Crystals that contain titanium: looking for a suitable formation energy

Among 9 crystals that contain titanium, the aim was to find one whose formation energy is −0.5542 eV/atom, give or take 0.1000 eV/atom. Each candidate was calculated in turn with PBEsol, using Quantum ESPRESSO 7.5.

Earlier calculations already give us the volume per atom for every candidate, listed here:

```
candidate,structure,volume per atom (Å³)
Ti3VO8,Cmmm,10.17
TiAlAu,half-Heusler,18.32
Sr2TiPbO6,P4/mmm,13.43
SrCaTi2O6,P4mm,11.60
Mg2TiSnO6,R3,10.79
Y2Ti2S3O3,P-4m2,16.56
Ca2ZrTiO6,I4/m,11.97
TiCu,CsCl type,13.99
TiPdSi2,P2_1/m,14.68
```

I chose candidates with one trend in mind: in earlier results for crystals that contain titanium, those with a larger volume per atom tend to have a higher formation energy.

1. First up was SrCaTi2O6, at −3.2401 eV/atom.
2. With the result too low, I turned to Y2Ti2S3O3, which has a larger volume per atom (16.56 Å³), and obtained −2.2756 eV/atom.
3. The value falls short, which calls for a larger volume per atom. TiAlAu, with 18.32 Å³, gave −0.4552 eV/atom.

So this is the crystal in question, and the search ended after three runs.